## A search over crystals of space group I-4m2 for a target minimum direct gap

Here is the question. Which of these 11 crystals of space group I-4m2 has a minimum direct gap of 3.052 eV, within 0.100 eV? We calculate the minimum direct gap one candidate at a time, with LDA in SIESTA 5.4.2.

The mean atomic mass is available for all candidates. Here are the values:

<table>
<tr><th>candidate</th><th>mean atomic mass (u)</th></tr>
<tr><td>MgScTe2I</td><td>90.27</td></tr>
<tr><td>MgCd2Se3</td><td>81.01</td></tr>
<tr><td>ScPbSe2I</td><td>107.40</td></tr>
<tr><td>Al3AsP2</td><td>36.30</td></tr>
<tr><td>Mg5SeS4</td><td>32.87</td></tr>
<tr><td>ScSnSe2I</td><td>89.70</td></tr>
<tr><td>ScGeSe2I</td><td>80.49</td></tr>
<tr><td>In3AsP2</td><td>80.22</td></tr>
<tr><td>YGa2N3</td><td>45.06</td></tr>
<tr><td>Cd4HgSe5</td><td>104.51</td></tr>
<tr><td>AlGa2N3</td><td>34.74</td></tr>
</table>

Here is a rule of thumb for crystals of space group I-4m2. When the mean atomic mass is higher, the minimum direct gap is mostly smaller. Earlier results support this, and we use it to choose.

The search begins with ScPbSe2I. Its minimum direct gap is 1.024 eV. Below target. We go to YGa2N3, with its lower mean atomic mass of 45.06 u, and get 1.756 eV. The value is below the target. Next comes a crystal with a lower mean atomic mass: Mg5SeS4, at 32.87 u. Its result is 2.993 eV. This is close enough to 3.052 eV. So this crystal is the one we wanted.